We seek the pressure at which Au (fcc) has a density of 19.0 g/cm³ (tolerance 0.1 g/cm³). The density is calculated with MACE-MPA-0, using MACE. Restrict the search to 0, 2.5, 5 and 7.5 GPa, since these are the only settings at which runs can be carried out.

Starting at 0 GPa, the calculation gives 18.1 g/cm³. At present the value is too low. It is known that pressure raises the density, so the search moves to 5 GPa. This gives 18.7 g/cm³. A straight line through the two latest results meets the target near 7.5 GPa, so the next run is at 7.5 GPa: 19.0 g/cm³. That lies within the tolerance, and the search is complete after three runs.